For Mn3Ga2Co3N2 (Pmmm) we ask which biaxial strain in the (100) plane gives a volume per atom of 9.87 Å³ within 0.02 Å³. The answer comes from a series of PBEsol calculations carried out in VASP 6.6.1. Our choice is restricted to -3, -2, -1 and 0 %, because these are the only settings at which a run can be done.

We start at 0 % and obtain 10.17 Å³.

The current value is too high, and since stretching a crystal usually gives it more volume, we choose −1 % for the next run. It yields 10.03 Å³.

The linear estimate from the two latest results is about −2.1 %. The closest setting to that is −2 %, which gives 9.88 Å³.

With this, we are within the tolerance of the target, and no further runs are needed.